# Finding the pressure that gives NbO2 (rutile) a chosen lattice parameter c

This example asks at which pressure the lattice parameter c of NbO2 (rutile) equals 2.8668 Å, to within 0.0030 Å. We answer it by calculations in VASP with r2SCAN. Calculations are available only at the following settings: 0, 3, 6, 9 and 12 GPa.

A first run at 0 GPa yields 2.8914 Å. The value so far is too high. Since pressure usually shortens the lattice parameters, the next setting should lie on the side this indicates, so we try 3 GPa. It gives 2.8767 Å. If we draw a straight line through the last two results, it meets the target near 5.0 GPa. We run at 6 GPa, the closest setting available, and obtain 2.8649 Å. This is within the tolerance of the target, so the search ends here.